To find which of 10 crystals of space group R-3m reaches a shear modulus of 51.2 GPa (within 6.0 GPa), candidates were run one by one with PBEsol in VASP.

The table below lists the mean nearest-neighbour distance of each candidate, taken from earlier calculations.

| candidate | mean nearest-neighbour distance (Å) |
|---|---|
| TaAl2B6 | 1.95 |
| Zn2GaIn3O8 | 2.04 |
| In2SbP | 2.81 |
| KYO2 | 2.41 |
| SrMgTe2 | 3.07 |
| CsBiSe2 | 3.11 |
| MoB3 | 1.87 |
| Rb4HgP2 | 2.97 |
| Re2W3 | 2.68 |
| Ni2PtSi4 | 2.34 |

As earlier results for crystals of space group R-3m show, a larger mean nearest-neighbour distance usually means a lower shear modulus. Candidates are chosen with this in mind.

1. First up is Ni2PtSi4, at 69.2 GPa.
2. Too high. Moving to a larger mean nearest-neighbour distance, the next candidate is KYO2 (2.41 Å), which gives 54.0 GPa.

That matches the target of 51.2 GPa, and the search ends after two runs.